**Which of the crystals of space group R3m has the wanted volume per atom**

The question is which of 11 crystals of space group R3m reaches a volume per atom of 21.78 Å³ within 0.60 Å³. Each candidate gets its own r2SCAN calculation in VASP 6.6.1.

Each candidate is listed with its mean atomic mass, known beforehand.

\begin{tabular}{lr}
\hline
candidate & mean atomic mass (u) \\
\hline
Ga5As4P & 67.93 \\
Al3Ga2P5 & 37.53 \\
Ti4PdPt3Si3Sn & 90.51 \\
Al4InP5 & 37.76 \\
MgZnCd2Se4 & 78.80 \\
GaSiP & 42.93 \\
HfGeO3 & 59.82 \\
BiAs & 141.95 \\
Cs4PbTeC & 125.49 \\
Cd5Te4S & 110.45 \\
AlCdAsSe & 73.32 \\
\hline
\end{tabular}

The choice is guided by earlier results for crystals of space group R3m, where a higher mean atomic mass has mostly come with a larger volume per atom.

1. Starting with HfGeO3, I obtain a volume per atom of 13.92 Å³.
2. The value falls short, so the next candidate is MgZnCd2Se4, with the higher mean atomic mass of 78.80 u. I get 26.66 Å³.
3. The last two results define a straight line that reaches the target at a mean atomic mass of about 71.53 u. Of the candidates not yet calculated, AlCdAsSe (73.32 u) is closest, and its result is 25.41 Å³.
4. Too high, so I move to a lower mean atomic mass and pick Ga5As4P (67.93 u). The result is 22.21 Å³.

That matches the target of 21.78 Å³, so the search ends here after four runs.